# Biaxial strain in the (110) plane needed for a chosen in-plane stress in PtRh (P4/mmm)

Question: at which biaxial strain in the (110) plane does the in-plane stress of PtRh (P4/mmm) reach 5.398 GPa, within 0.600 GPa? We answer this with PBEsol calculations in VASP. Runs can be done at -1.6, -0.8, +0.8 and +1.6 % and nowhere else. Any answer has to come from one of these settings.

We start at -0.8 %. The result is -3.307 GPa. The search stands at a value that is too low. It is known that more stretching needs more tensile stress. Following that, the next setting is +0.8 %. It gives 2.961 GPa. From a linear estimate, the target lies at about +1.42 %. We pick +1.6 %, the nearest available setting, and get 5.687 GPa. That is within the tolerance of the target. The search ends here.